The aim is to find, among 13 crystals that contain germanium, a crystal whose mean nearest-neighbour distance is 2.68 Å to within 0.04 Å. Candidates are calculated one after another using PBE in Quantum ESPRESSO 7.5.

The table below gives the known mean atomic mass for every candidate.

```
candidate	structure	mean atomic mass (u)
Si3Ge3N8	Cc	29.6
AlNi12Si2Ge	I4/mmm	53.8
Ni2CuGe2	Pmma	65.2
MnCo2Ge	Heusler	61.4
GeSnO4	C2	42.6
CaGe2	CdI2 type	61.8
Mg2CuGeO4	Cm	31.1
MnGeO4	Cmmm	31.9
GeBi2Te3Se	Imm2	136.1
Ca2InGe	Fmmm	66.9
Si3Ge4Sn	P3m1	61.7
Co4GeAs	P-6m2	63.9
HfTiGe2	Pmmn	92.9
```

For crystals that contain germanium, previous results indicate that the mean nearest-neighbour distance is mostly larger where the mean atomic mass is higher. The choice of candidates is guided accordingly. GeBi2Te3Se is calculated first. Its mean nearest-neighbour distance is 2.84 Å. The result is too high, so a crystal with a lower mean atomic mass is taken next: HfTiGe2, with a mean atomic mass of 92.9 u. It gives 2.67 Å. This crystal therefore meets the requirement, and the search concludes after two runs.